The goal is a density of 3.059 g/cm³ for AlHO2 (Cmc2_1), within 0.005 g/cm³. The setting varied is the biaxial strain in the (010) plane. Calculations use PBE+D3(BJ) in VASP. Runs are possible only at the following settings: -0.8, 0, +0.8 and +1.6 %.

The starting setting is 0 %. The calculated value there is 3.126 g/cm³. The current value is too high. It is known that stretching a crystal usually lowers its density. The search therefore moves to +0.8 %, which gives 3.093 g/cm³. Fitting a straight line to the last two runs gives an estimate of +1.62 %. The run is made at +1.6 %, the nearest available setting. The result is 3.060 g/cm³. The target of 3.059 g/cm³ is reached within the tolerance. The search stops after three runs.